I search for the share of Hf replaced by Zr that gives HfO2 (Pbca) a density of 5.65 g/cm³ (tolerance 0.20 g/cm³), calculating with SevenNet-l3i5 in SevenNet 0.13.0. Runs are possible at 0, 25, 50, 87.5 and 100 % only, so I have to work with those points.

First run at 87.5 %: 6.10 g/cm³. The value is above the target, but one point is not enough to know which way to go. At 50 % I get 7.71 g/cm³. From a straight line through the last two runs the target should lie at about 98 %. At 100 %, the closest I can use, I get 5.57 g/cm³. That is inside the tolerance, and I need no further runs.